We seek the biaxial strain in the (0001) plane at which SiGe (P-3m1) has a volume per atom of 22.783 Å³, within 0.090 Å³. The answer comes from LAK calculations in VASP 6.6.1. Only the settings 0, +1.5, +3 and +4.5 % are available for runs.

The search begins at +3 %, with a result of 23.362 Å³. The value so far is too high. It is known that stretching a crystal usually gives it more volume. The next run therefore used 0 % and gave 22.145 Å³. A straight line through the last two runs reaches the target at about +1.6 %. The nearest available setting is +1.5 %. It gives 22.744 Å³. The result lies within the tolerance. No further runs are needed.